# Matching a minimum direct gap specification within films with (11-20) faces that contain nitrogen

Target: a minimum direct gap of 0.9 eV, within 0.1 eV, among 8 films with (11-20) faces that contain nitrogen. Each candidate is calculated in turn with PBE in Quantum ESPRESSO.

Known values of the mean nearest-neighbour distance, from earlier calculations, are as follows.

| candidate | crystal structure | film | mean nearest-neighbour distance (Å) |
|---|---|---|---|
| In4AsP2N(11-20) | R3m | 10.2 Å | 2.42 |
| Sc3AlN4(11-20) | R-3m | 6.3 Å | 2.01 |
| YScAlN3(11-20) | P3m1 | 9.6 Å | 2.05 |
| AlGaIn2N4(11-20) | P3m1 | 5.1 Å | 1.97 |
| AlBN2(11-20) | P3m1 | 8.6 Å | 1.60 |
| AlGa2N3(11-20) | P3m1 | 4.8 Å | 1.86 |
| YInN2(11-20) | R-3m | 3.4 Å | 2.15 |
| InN(11-20) | wurtzite | 7.2 Å | 2.12 |

Among films with (11-20) faces that contain nitrogen, a larger mean nearest-neighbour distance has mostly gone with a smaller minimum direct gap in earlier results, and the search uses this as a guide. Run 1: YScAlN3(11-20), with 1.3 eV. Next, YInN2(11-20), picked for its larger mean nearest-neighbour distance of 2.15 Å because the last value was too high. It returns 0.9 eV. The crystal meets the requirement, so no further candidates are checked. Total: two runs.